For 12 magnesium-doped crystals, the aim is to find one with a substitution energy of -1.487 eV (tolerance 0.300 eV). The substitution energy was obtained one candidate at a time, using r2SCAN+rVV10 in the unnamed plane-wave code.

The following table lists the previously calculated distance to the site's neighbours of each candidate.

| candidate | crystal structure | defect | mean distance to neighbours (Å) |
|---|---|---|---|
| ScAlGaInO6 | R3 | Mg-doped, cell of 40 atoms | 2.11 |
| Ge2Sb2Te5 | P-3m1 | Mg-doped, cell of 36 atoms | 2.84 |
| PbTiO3 | P4mm | Mg-doped, cell of 40 atoms | 2.03 |
| GeSb4Te7 | P-3m1 | Mg-doped, cell of 48 atoms | 2.99 |
| WS2 | P6_3/mmc | Mg-doped, cell of 24 atoms | 2.48 |
| MnAl2FeRh4 | P4/mmm | Mg-doped, cell of 32 atoms | 2.62 |
| ScGeSbTe4 | R3m | Mg-doped, cell of 28 atoms | 3.00 |
| MnNiF6 | R-3 | Mg-doped, cell of 32 atoms | 1.96 |
| Hf3N4 | I-43d | Mg-doped, cell of 56 atoms | 2.36 |
| CsLiMoO4 | F-43m | Mg-doped, cell of 28 atoms | 1.90 |
| HfS2 | CdI2 type | Mg-doped, cell of 27 atoms | 2.58 |
| ZrAg5 | P4/mmm | Mg-doped, cell of 24 atoms | 2.98 |

Previous results on magnesium-doped crystals were used as a guide. For these, a larger distance to the site's neighbours has mostly been accompanied by a lower substitution energy.

1. Mg-doped Hf3N4 was calculated first and gives 4.688 eV.
2. To bring the result down, Mg-doped ScGeSbTe4 was tried, having a larger distance to the site's neighbours of 3.00 Å. It gives -2.139 eV.
3. A straight line through the last two results puts the target at a distance to the site's neighbours of about 2.94 Å. Of the remaining candidates, Mg-doped ZrAg5 comes nearest (2.98 Å), and it gives -0.111 eV.
4. This is too high, so a crystal with a larger distance to the site's neighbours is taken next: Mg-doped GeSb4Te7, with a distance to the site's neighbours of 2.99 Å. It gives -1.549 eV.

Mg-doped GeSb4Te7 meets the target with -1.549 eV, after four runs.